The aim of this numerical experiment is to find the biaxial strain in its plane at which the maximum zone-centre phonon frequency without LO shift of CoCl2 (single layer) reaches 259 cm⁻¹, within 1 cm⁻¹, using r2SCAN calculations in the unnamed plane-wave code. Within the present set of calculations, the setting can take only the values 0, +1.2, +2.4 and +3.6 %, and values in between are not accessible.

The first run, at 0 %, gives 266 cm⁻¹. The extreme setting used in the first run produced a value that was too high, which leaves only one side of the range open. The run with +1.2 % follows and gives 259 cm⁻¹. This lies within the tolerance around the target of 259 cm⁻¹, so the search ends here after two runs.